Which of the 11 crystals of three elements has a mean nearest-neighbour distance of 2.77 Å, give or take 0.03 Å? I checked one candidate at a time with PET-OMat-S calculations in UPET. The mean atomic mass was already known for every candidate, as listed below.

```
candidate,structure,mean atomic mass (u)
Zn2NiCu,Pmmm,63
LaCu4Pd,R3m,83
SiSn4Pb3,Cm,141
HfFe4W,P6_3mc,98
SnPb2S3,P-3m1,105
HfZnCd,Pma2,119
Al3NiW,I4mm,65
Ti2SiPb,Pmn2_1,83
Ca2SiO4,I4/mmm,25
Co3PtSi8,C2/m,50
CaAlIn,P-4m2,61
```

Among crystals of three elements, a higher mean atomic mass has mostly gone with a larger mean nearest-neighbour distance in earlier results. That steered which candidate I picked next.

I started with HfFe4W, which gave 2.51 Å. Since the result was too low, I moved to a crystal with a higher mean atomic mass, HfZnCd (119 u), and got 2.79 Å. Since this is within the tolerance, this crystal is the answer, found after two runs.